**Screening of crystals of space group P-6m2 for a set phonon-limited resistivity at 300 K**

Here, 14 crystals of space group P-6m2 are candidates, and the task is to find one whose phonon-limited resistivity at 300 K is 11.3 μΩ cm, within 0.9 μΩ cm. Phonon-limited resistivity at 300 K is calculated for each in turn with PBEsol in the unnamed code. The table below lists the Drude plasma energy of each candidate, taken from earlier calculations.

\begin{tabular}{lr}
\hline
candidate & Drude plasma energy (eV) \\
\hline
ZrMoC2 & 3.2 \\
InCu2Sn & 7.9 \\
SrCdSi & 3.1 \\
AlWC2 & 6.1 \\
Au3Pt & 7.2 \\
VWN2 & 5.4 \\
ZrVC2 & 3.6 \\
TaRuGe & 5.7 \\
InAu2Sn & 6.7 \\
Rh3Mo & 6.2 \\
HfAlC2 & 5.1 \\
Mo2AlC & 4.4 \\
Ta2NbCN2 & 4.0 \\
PtRu3 & 6.9 \\
\hline
\end{tabular}

The choice is guided by earlier results for crystals of space group P-6m2: those with a higher Drude plasma energy mostly have a lower phonon-limited resistivity at 300 K.

Starting with Ta2NbCN2, the phonon-limited resistivity at 300 K comes out as 19.9 μΩ cm. HfAlC2 follows, as its Drude plasma energy of 5.1 eV is higher and the last result was too high. The result is 28.1 μΩ cm. HfAlC2 moved the result away from the target. Drude plasma energy is evidently not the only factor, and the search continues. Since the result is too high, PtRu3 is chosen for its higher Drude plasma energy (6.9 eV). It gives 10.1 μΩ cm. The last two results, joined by a straight line, suggest a Drude plasma energy near 6.8 eV. Next is InAu2Sn (6.7 eV), the closest remaining, with 11.7 μΩ cm. This matches the target of 11.3 μΩ cm within the tolerance, and after four runs the crystal sought has been found.